The task is to find, among 13 crystals of space group R32, a crystal whose maximum zone-centre phonon frequency without LO shift is 723.70 cm⁻¹ to within 6.00 cm⁻¹. I run SevenNet-l3i5+D3(BJ) calculations in SevenNet 0.13.0 for one candidate after another.

The following table lists the volume per atom for every candidate, as known from earlier calculations.

| candidate | volume per atom (Å³) |
|---|---|
| YInO3 | 13.88 |
| LaScAl2O6 | 10.27 |
| BaAl2SnO6 | 11.16 |
| LuYSc2O6 | 12.37 |
| Sc2ZrPbO6 | 12.77 |
| YSc2AlO6 | 11.94 |
| YSc2TiO6 | 12.12 |
| Lu2YTiO6 | 13.39 |
| YGaO3 | 12.24 |
| BaAl2PbO6 | 11.39 |
| ZrIn2PbO6 | 13.64 |
| YAlO3 | 11.45 |
| CaZrAl2O6 | 9.83 |

For crystals of space group R32, earlier results suggest that the maximum zone-centre phonon frequency without LO shift is mostly lower where the volume per atom is larger. I let this guide the search.

For YAlO3, the first crystal I calculate, the result is 704.20 cm⁻¹. Too low, so the next candidate should have a smaller volume per atom. I pick BaAl2SnO6, with 11.16 Å³, which gives 770.86 cm⁻¹. A straight line through the last two results puts the target at a volume per atom of about 11.37 Å³. Of the crystals left, BaAl2PbO6 comes nearest, with 11.39 Å³, and it gives 727.61 cm⁻¹. This candidate is the one I wanted, found after three runs.